The goal is a net spin moment per atom of 0.64 μB, within 0.05 μB, among 13 crystals of four elements. Each candidate is calculated in turn, using AM05 in SIESTA. Before these calculations, the crystal structures were relaxed with PBEsol. For each candidate, the density of states near the Fermi level from earlier calculations is as follows.

\begin{tabular}{lrr}
\hline
candidate & structure & DOS within 0.2 eV of the Fermi level (states/eV per atom) \\
\hline
CoNiW2Si2 & R-3m & 0.64 \\
ZnCu2SnO4 & P-3m1 & 0.58 \\
MnFeCo2Ni4 & Pmm2 & 1.12 \\
MnCo2Ni4Pd & Pmm2 & 1.57 \\
KScCo2O6 & P4/mmm & 0.58 \\
MnCo2Ni4Ru & Pmm2 & 1.41 \\
Fe3CoNiPd & Amm2 & 0.86 \\
AlFe3Ni3Sb & Amm2 & 0.82 \\
Ba2CuMoSe6 & I4/m & 0.46 \\
CoNiMo2Si2 & R-3m & 1.09 \\
AlFeNi3Pd3 & P-4m2 & 0.77 \\
La2HfCoO6 & P4/mmm & 0.17 \\
BaSrRu2O6 & Imm2 & 0.75 \\
\hline
\end{tabular}

Guiding the search is a trend seen earlier in crystals of four elements, whose members with a higher density of states near the Fermi level mostly show a larger net spin moment per atom. We start with CoNiW2Si2, which gives 0.20 μB. Since the result falls short, the next pick has a higher density of states near the Fermi level: Fe3CoNiPd at 0.86 states/eV per atom, yielding 1.73 μB. A straight line through the last two results puts the target at a density of states near the Fermi level of about 0.70 states/eV per atom. Of the candidates left, BaSrRu2O6 comes nearest with 0.75 states/eV per atom, and it gives 0.23 μB. A linear estimate based on the last two results gives a density of states near the Fermi level of about 0.78 states/eV per atom. Of the remaining crystals, AlFeNi3Pd3 is closest at 0.77 states/eV per atom, and its result is 0.62 μB. Target met: AlFeNi3Pd3 yields 0.62 μB, using four runs in total.